## Finding the biaxial strain in the (001) plane that gives Mg3BN3 (P4/mmm) its wanted in-plane stress

Calculations with PBEsol in VASP 6.6.1 tell us at which biaxial strain in the (001) plane the in-plane stress of Mg3BN3 (P4/mmm) equals 2.7 GPa within 0.6 GPa. The available runs use -2, -1, +1 and +2 %, and nothing lies in between.

A first run at -1 % returns -3.0 GPa. At this point the value is too low. The next run uses +2 %, because more stretching needs more tensile stress, and it gives 5.0 GPa. A linear estimate from the last two runs puts the target near +1.1 %. We run the nearest available setting, +1 %, and obtain 2.7 GPa. That is close enough to the target of 2.7 GPa, and the search ends here.